CdZnS2 (P3m1): finding the biaxial strain in the (0001) plane that gives a chosen in-plane stress

The task is to find the biaxial strain in the (0001) plane that gives CdZnS2 (P3m1) an in-plane stress of 2.29 GPa, to within 0.20 GPa. The in-plane stress is calculated with PET-OMAD-S+D3(BJ) in UPET. The available runs are limited to -2, -1, +1 and +2 %.

A first calculation at −2 % gives −2.40 GPa. The current value is too low. Since more stretching needs more tensile stress, the setting should move accordingly. The next run uses +1 %. Its value is 1.13 GPa.

The last two runs define a straight line. It meets the target at roughly +2.0 %, so the next run is at +2 %. The value is 2.18 GPa. This lies within the tolerance. The search ends here.